The 13 crystals of space group P3m1 that contain sulfur are searched for a formation energy of -0.8940 eV/atom, within 0.0300 eV/atom, by calculating one candidate at a time with PBE in Quantum ESPRESSO. The candidates, with their known mean atomic mass:

```
candidate    mean atomic mass (u)
Hg8Te3SeS4                 137.17
Cu2SeS                      59.53
MnCd4S5                     66.49
Mg2SeS                      39.91
MgZn5Se3S3                  57.02
Be3Cd3Se2S4                 54.20
CaBe2CS                     20.43
MgHg5Se3S3                 113.36
MgZn2HgS4                   60.49
Zn2CdHg3S6                  86.44
Mg2Cd4SeS5                  61.46
MgZn2CdS4                   49.46
MgCd5Se3S3                  76.62
```

Earlier results for crystals of space group P3m1 that contain sulfur show that a higher mean atomic mass mostly goes with a higher formation energy. This guides the choice among the candidates. The first candidate is Be3Cd3Se2S4, with a formation energy of -0.6507 eV/atom. Too high. Next is Mg2SeS, whose mean atomic mass is lower at 39.91 u, giving -1.3374 eV/atom. The last two results, joined by a straight line, reach the target at a mean atomic mass of about 49.14 u. Of the remaining crystals, MgZn2CdS4 with 49.46 u is closest. It gives -0.9145 eV/atom. The result is within the tolerance, and this crystal is the one sought.